## Finding the biaxial strain in the (100) plane at which GaAlN2 (Pmn2_1) reaches a chosen density

Here I looked for the biaxial strain in the (100) plane that gives GaAlN2 (Pmn2_1) a density of 4.842 g/cm³, allowing a deviation of 0.020 g/cm³. All runs used PBEsol in Quantum ESPRESSO. Keep in mind that we can only run the calculations at -3, -1.5, 0, +1.5 and +3 %, so the answer has to be one of those settings.

At 0 %, the starting point, the result is 4.743 g/cm³.

The current result is too low, and stretching a crystal usually lowers its density. Putting those two together, the next setting to try was −1.5 %. It gave 4.839 g/cm³. That is within the tolerance, so the search stops here.